## Searching crystals that contain yttrium for a given formation energy

We have 9 crystals that contain yttrium, and we want the one whose formation energy comes to −0.8093 eV/atom, give or take 0.0900 eV/atom. Each candidate gets its own r2SCAN calculation in the unnamed code. Earlier calculations give us the volume per atom of every candidate, as listed here:

```json
[
  {"candidate": "YAlGa2N4", "structure": "R3m", "volume per atom (Å³)": 10.387},
  {"candidate": "Y2GaP3", "structure": "P-6m2", "volume per atom (Å³)": 21.413},
  {"candidate": "Y2ScGaN4", "structure": "R-3m", "volume per atom (Å³)": 12.476},
  {"candidate": "Y5Si3C", "structure": "P6_3/mcm", "volume per atom (Å³)": 22.225},
  {"candidate": "YAl2BiO6", "structure": "I-42m", "volume per atom (Å³)": 10.379},
  {"candidate": "YSc5In2N8", "structure": "R3m", "volume per atom (Å³)": 12.088},
  {"candidate": "YSc3AlGaN6", "structure": "C2", "volume per atom (Å³)": 11.356},
  {"candidate": "Y2ScAlO6", "structure": "P4/mmm", "volume per atom (Å³)": 11.346},
  {"candidate": "YSc4BN6", "structure": "P3m1", "volume per atom (Å³)": 13.793}
]
```

Earlier results for crystals that contain yttrium show that those with a larger volume per atom mostly have a higher formation energy, and we use this to guide the choice.

We start with Y2ScAlO6, and its formation energy comes out as −3.4134 eV/atom. As the result falls short of the target, Y5Si3C, with a larger volume per atom of 22.225 Å³, is calculated next and gives −0.7524 eV/atom. That matches the target of −0.8093 eV/atom, and we can stop after two runs.